At which pressure does Ge6Te3Se2S (C2/m) reach a volume per atom of 23.803 Å³, to within 0.100 Å³? This is settled by PET-OMat-S calculations run in UPET. We can run at 0, 1.5, 3 and 6 GPa, with nothing in between.

At 3 GPa, the first calculation returns 23.147 Å³. Because pressure lowers the volume per atom, a value that is too low means stepping toward 1.5 GPa. Result: 23.764 Å³. This meets the tolerance. Search finished.